Tuning the effective electron mass of SnO (Cmce) through the pressure

At which pressure does the effective electron mass of SnO (Cmce) reach 0.219 mₑ, within 0.004 mₑ? We answer this with a series of rev-vdW-DF2 calculations in VASP. Runs were possible at 0, 2, 4 and 6 GPa and at no other settings, which limits the question to these points.

Starting at 0 GPa, the calculation returns 0.297 mₑ. With the first run at a limit of the range and its value too high, the search could move in one direction only. It turned next to 4 GPa, and the result was 0.234 mₑ. The direction was right, the distance not yet sufficient, so the next run at 6 GPa gives 0.216 mₑ. This lies within the tolerance, so the search ends here. Between the calculated points, a value of exactly 0.219 mₑ would correspond to about 5.67 GPa.